## On the biaxial strain in the (001) plane required for a given mean nearest-neighbour distance of Hf4CrN5 (I4/m)

The aim is to find the biaxial strain in the (001) plane at which the mean nearest-neighbour distance of Hf4CrN5 (I4/m) equals 2.1313 Å, within a tolerance of 0.0040 Å. The calculations use MACE-MPA-0 in MACE. The set of settings at which calculations were possible is limited to -3, -2, -1 and 0 %.

The starting point is 0 %, for which the calculation returns 2.2034 Å. At this stage the result is too high. It is known that stretching a crystal usually moves its atoms apart, and the search therefore moves to -2 %. This setting gives 2.1550 Å.

On a linear estimate from the last two points, the target should be reached at roughly -3.0 %. At -3 %, the nearest setting available, the calculation gives 2.1317 Å. This value meets the target of 2.1313 Å within the tolerance, so no further runs are required.